Finding a target volume per atom among crystals of space group P3m1

I tried to identify which of 12 crystals of space group P3m1 has a volume per atom matching 21.72 Å³ within 0.50 Å³. For this I ran PBEsol calculations in VASP, one candidate at a time. I started from the known mean atomic mass of the candidates, listed below.

| candidate | mean atomic mass (u) |
|---|---|
| Zn4Se3S | 66.31 |
| Be3HgSe2S2 | 56.21 |
| Mg2Hg4Te3S3 | 110.83 |
| AlBSb2 | 70.33 |
| AlIn2Sb3 | 103.65 |
| LuCdCuAs2 | 100.15 |
| Mn2PdSe2S | 67.72 |
| Si3Ge2C | 40.25 |
| B3BiAs2 | 65.21 |
| ZrSi2GeO8 | 29.00 |
| SiC3 | 16.03 |
| Si5Sn | 43.19 |

Since earlier results for crystals of space group P3m1 show that a higher mean atomic mass mostly means a larger volume per atom, I used the mean atomic mass to decide where to look next.

My first calculation was for Mg2Hg4Te3S3, with a result of 28.92 Å³. Since the result was above the target, I moved to a lower mean atomic mass and tried AlBSb2 (70.33 u), which gave 23.34 Å³. Using the last two results for a linear estimate, I expected the target at a mean atomic mass of about 58.57 u. Among the remaining crystals, Be3HgSe2S2 with 56.21 u was the nearest, and its result was 18.03 Å³. A linear estimate from the last two results pointed to a mean atomic mass of about 66.02 u. I picked Zn4Se3S, with 66.31 u, as the closest remaining crystal and obtained 21.62 Å³. I took this crystal as the answer, having made four runs.